# Identifying a crystal of specified formation energy among crystals of space group P4/mmm that contain oxygen

The task is to identify which of 15 crystals of space group P4/mmm that contain oxygen has a formation energy of −2.775 eV/atom, within 0.070 eV/atom. The formation energy is calculated with vdW-DF-cx in SIESTA 5.4.2, one candidate at a time. The candidates and their mean nearest-neighbour distance, as known from earlier calculations, are given in the table below.

```
candidate,mean nearest-neighbour distance (Å)
TiAlBi2O6,2.080
CaCdO2,2.263
SrZr2PbO6,2.241
Ba2TiPbO6,2.189
Ba2ZrPbO6,2.276
AlAgO2,2.016
Sr2TiNbO6,2.127
AlIrBi2O6,2.079
Ba2HfPbO6,2.264
MgCuO2,2.007
CaCuO2,2.069
SrHf2PbO6,2.226
Ba3ZrSn2O9,2.255
KLaSn2O6,2.210
Sr2TaFeO6,2.098
```

Among crystals of space group P4/mmm that contain oxygen, a larger mean nearest-neighbour distance has in earlier results mostly gone with a lower formation energy, and the selection is guided accordingly.

Starting with KLaSn2O6, one obtains a formation energy of −2.356 eV/atom.

As the result exceeds the target, the next candidate should have a larger mean nearest-neighbour distance. Ba2ZrPbO6, at 2.276 Å, is chosen and yields −2.764 eV/atom.

It is thus the crystal that was sought, and the search ends here.